# Share of Al replaced by Ga required for a target Debye temperature in AlAgS2 (P3m1)

This section determines the share of Al replaced by Ga for which AlAgS2 (P3m1) has a Debye temperature of 301.6 K, with a tolerance of 4.0 K. The calculations were done with VASP at the PBEsol level. Permitted settings for the runs: 0, 33.3, 66.7 and 100 %.

The search starts at 0 %, with a result of 352.8 K.

Starting from an end setting gave a result that is too high. The search therefore proceeds in the one direction left open, to 66.7 %, where the result is 302.0 K.

The target is reached at 66.7 % (302.0 K), after two runs.